Among 14 films that contain tungsten, we looked for a surface energy of 2.242 J/m², within 0.100 J/m². The surface energy was computed with PBE in VASP 6.6.1 for one candidate at a time.

The table below lists the mean nearest-neighbour distance of each candidate from earlier calculations.

```
candidate,crystal structure,film,mean nearest-neighbour distance (Å)
WMo(100),Cmmm,6.3 Å,2.61
Nb2WCN2(010),Amm2,8.9 Å,2.16
W4Mo(010),Fmmm,6.7 Å,2.69
IrWO4(010),Cmmm,13.5 Å,1.98
AlWBi(100),I4mm,8.8 Å,2.71
NbW2(001),I4/mmm,14.5 Å,2.72
CuW(110),P4/mmm,14.9 Å,2.60
HfWN2(11-20),P-6m2,8.9 Å,2.11
AlGaWO6(100),P-42_1m,6.9 Å,1.84
VWN2(100),Imm2,7.1 Å,2.06
Li4WO4(101),I4/m,5.9 Å,1.92
WMoSi4(010),P2_1/m,9.1 Å,2.54
WSi2(110),I4/mmm,6.9 Å,2.54
BaWO4(001),I4_1/a,6.5 Å,1.96
```

For films that contain tungsten, earlier results show that the surface energy is mostly higher where the mean nearest-neighbour distance is larger. The search made use of this.

For BaWO4(001), the first candidate, the surface energy is 0.326 J/m².

To raise the result, we chose WMoSi4(010), whose mean nearest-neighbour distance is larger (2.54 Å). This gives 2.211 J/m².

The result is within the tolerance, so the search ends with this crystal after two runs.